Among 11 crystals that contain sulfur, is there one whose band gap comes to 0.97 eV, within 0.10 eV? The band gap of each candidate is worked out in turn, using DD-r2SCANH in the unnamed plane-wave code. Each structure had first been relaxed with r2SCAN+D3(BJ), a separate method from that used for the calculations themselves. What we do know beforehand is the mean atomic mass of every candidate, as follows.

| candidate | mean atomic mass (u) |
|---|---|
| MoSeS (P-3m1) | 69.0 |
| GaInS3 (Cmc2_1) | 56.1 |
| H9C12S2NO (P2_1/c) | 9.9 |
| MoS2 (P6_3/mmc) | 53.4 |
| H2C7S6 (P-1) | 18.6 |
| MoSeS (P-6m2) | 69.0 |
| SiS2 (Ibam) | 30.7 |
| ZrTiSe3S3 (Pm) | 59.0 |
| HfTiS6 (Pm) | 52.3 |
| H10C14SNO (P2_1/c) | 8.9 |
| ZrTiS6 (Pm) | 41.4 |

Looking at earlier results for crystals that contain sulfur, a higher mean atomic mass generally comes with a smaller band gap. This trend, limited to crystals that contain sulfur, shapes the search.

1. First up is ZrTiSe3S3: its band gap comes out at 1.30 eV.
2. Too high, so we turn to a higher mean atomic mass, choosing MoSeS (P-3m1) (69.0 u), which gives 0.94 eV.

This crystal is the one the search set out to find.